**Search of crystals that contain lutetium for a given band gap**

Which of 11 crystals that contain lutetium has a band gap of 2.1 eV, within 0.2 eV? The band gap is calculated with PBE in SIESTA, one candidate at a time.

The table lists the formation energy of each candidate, as obtained in earlier calculations.

```
candidate,structure,formation energy (eV/atom)
LaLuMgO4,I4mm,-3.12
LuYF6,P2/m,-4.32
LuGaSb,Imma,-0.35
LuAlGa2O6,Cm,-2.52
LuYO3,cubic perovskite,-2.86
CsLuAg8Sb4,C2/m,-0.10
LaLuY2O6,Cm,-3.61
LaLu5ScAlO12,Cm,-3.53
LuN2,fluorite,-0.07
CsRbLu2Se4,C2/m,-1.80
LuYSc2O6,P-6m2,-3.61
```

Among crystals that contain lutetium, those with a higher formation energy have mostly had a smaller band gap in earlier results, and the choice of candidates follows this.

The search starts with LuN2, whose band gap comes out as 0.0 eV.

To bring the value up, CsRbLu2Se4 with a lower formation energy (-1.80 eV/atom) is calculated next: 2.0 eV.

The result is within the tolerance, and this crystal is the one sought.